## Target lattice parameter c of Pb6TeSe2S3 (C2/m) reached through the share of Pb replaced by Sn

The share of Pb replaced by Sn at which the lattice parameter c of Pb6TeSe2S3 (C2/m) reaches 12.138 Å, within 0.002 Å, is sought by calculations with PBEsol in GPAW. Calculations are available for 0, 33.3, 66.7, 83.3 and 100 % only.

The search is started at 100 %, which gives 11.832 Å. A value that is too low was obtained in the first run, which used the extreme setting. Only one side is therefore left, and 83.3 % is run next, giving 11.878 Å. Since the last step fell short, the setting is moved further in the same direction, to 66.7 %. This yields 11.964 Å. Linear estimation from the last two results gives about 33 %. At 33.3 %, the nearest setting available, 12.133 Å is obtained. The setting is moved on in the same direction to 0 %, as the last step was too short. The result is 12.141 Å. No available setting gives a value within the tolerance. The target of 12.138 Å lies between the results for 0 % and 33.3 %, which are neighbours. Of these, 0 % is closer, at 12.141 Å, and a linear estimate places the target at about 12 %.

The runs are summarised in the following table, in the order in which they were carried out.

| share replaced (%) | c (Å) |
|---|---|
| 100 | 11.832 |
| 83.3 | 11.878 |
| 66.7 | 11.964 |
| 33.3 | 12.133 |
| 0 | 12.141 |